### MgB2 (P6/mmm) and share of Mg replaced by Ti: a step-by-step search for a wanted mean nearest-neighbour distance

Suppose we want the mean nearest-neighbour distance of MgB2 (P6/mmm) to be 2.008 Å, within 0.003 Å. At which share of Mg replaced by Ti does this happen? We find out through calculations with PET-OMAD-S, run in UPET 0.3.1. Only 0, 25, 50, 75 and 100 % are available as settings for the runs, and any answer must be chosen from among them.

We begin with a first run at 50 %, which gives 1.968 Å.

The value is below the target. Since one run does not show the direction, we try 0 % next and get 2.009 Å. This is close enough to 2.008 Å to count as a match, so no further runs are needed. In total we made two runs.